Using r2SCAN in the unnamed code, we go through 10 films with (001) faces one at a time, looking for an ionisation energy of 3.70 eV within 0.10 eV.

For reference, these are the mean nearest-neighbour distances of the candidates from earlier calculations.

| candidate | crystal structure | film | mean nearest-neighbour distance (Å) |
|---|---|---|---|
| Rh2WO6(001) | P4_2/mnm | 18.0 Å | 1.928 |
| LiNbO3(001) | C2/c | 14.7 Å | 1.882 |
| ZrHfO4(001) | P-42_1m | 6.4 Å | 1.953 |
| TaInO4(001) | P2/c | 5.2 Å | 1.905 |
| Zn2CuAs2O8(001) | P-1 | 18.8 Å | 1.746 |
| Nb2Cu3O8(001) | P-1 | 5.8 Å | 1.850 |
| Sr3SiO(001) | Pnma | 10.6 Å | 2.636 |
| Ag2CO3(001) | P2_1/m | 9.8 Å | 1.572 |
| ScN(001) | rock salt | 6.7 Å | 2.194 |
| Ca2PN3(001) | Cmce | 5.6 Å | 1.857 |

For films with (001) faces, earlier results suggest a simple rule: a larger mean nearest-neighbour distance mostly means a lower ionisation energy. We follow it here.

First up is Rh2WO6(001), with an ionisation energy of 4.30 eV. That is too high, so next we take a crystal with a larger mean nearest-neighbour distance: ZrHfO4(001), whose mean nearest-neighbour distance is 1.953 Å. It gives 6.57 eV. This goes against the rule of thumb: ZrHfO4(001) takes us further from the target. The mean nearest-neighbour distance is only part of the story, so we keep looking. Since the result is above the target, we pick ScN(001), with a larger mean nearest-neighbour distance of 2.194 Å. Result: 3.63 eV. That is within the tolerance, so the search is over.